Screening crystals that contain niobium by mean nearest-neighbour distance

Which of 12 crystals that contain niobium reaches a mean nearest-neighbour distance of 1.9185 Å, within 0.0300 Å? We answer this with N12 in VASP, calculating one candidate at a time.

The table below lists the mean atomic mass of each candidate, which is already known.

| candidate | mean atomic mass (u) |
|---|---|
| Hf2NbSiC4 (P3m1) | 65.75 |
| Ca3Nb2O8 (C2/m) | 33.39 |
| Rb2KNb3O9 (P3m1) | 42.18 |
| Nb2Mo3 (I4/mmm) | 94.73 |
| Ti2NbSiC4 (P3m1) | 33.10 |
| Ca3NbVO8 (Cm) | 30.16 |
| Zr2NbSiC4 (P3m1) | 43.94 |
| NbAs (I4_1md) | 83.91 |
| Rb2KTaNb2O9 (P3m1) | 48.05 |
| LiNbO3 (R3c) | 29.57 |
| NbPd7 (I4/mmm) | 104.73 |
| TiNbPd14 (Cmmm) | 101.92 |

For crystals that contain niobium, earlier results link a higher mean atomic mass to a larger mean nearest-neighbour distance in most cases, and the choice of the next candidate follows this trend.

1. The first candidate is TiNbPd14, with a mean nearest-neighbour distance of 2.7270 Å.
2. Since the value is too high, we move to a lower mean atomic mass and calculate Ca3Nb2O8 (33.39 u), which yields 1.9263 Å.

The result falls within the tolerance of the target, so this crystal is the one sought, found after two runs.